## Finding a crystal with a required electron affinity among films that contain chlorine

This section shows how to search a set of 8 films that contain chlorine for an electron affinity of 4.29 eV, within 0.10 eV. The electron affinity of each candidate is calculated in turn with r2SCAN+rVV10 in VASP. The crystal structures used here had previously been relaxed with PBEsol.

For each candidate, the band gap is known from earlier calculations and is shown below.

```
candidate       crystal structure                     film  band gap (eV)
LiAgCl2(001)                    –  11 Å, Li at the surface          2.570
NaAgCl2(001)                    –  11 Å, Na at the surface          2.304
KAgCl2(001)                     –   11 Å, K at the surface          2.074
AgCl(110)               rock salt                    9.6 Å          1.321
Mg2PCl(11-20)               P-6m2                   11.2 Å          1.988
CsCl(110)               rock salt                    4.9 Å          5.213
Ca2SbCl(11-20)               P3m1                   11.4 Å          1.514
In4N3Cl3(010)                  Cm                    7.6 Å          0.450
```

For films that contain chlorine, earlier results suggest a simple rule: where the band gap is larger, the electron affinity is mostly smaller. We let this rule guide the search.

For the first run we choose Mg2PCl(11-20), and obtain 3.13 eV. The result falls short of the target. Following the rule of thumb, we move to a smaller band gap and calculate AgCl(110), whose band gap is 1.321 eV. The result is 4.31 eV. This crystal meets the target within the tolerance, which concludes the search.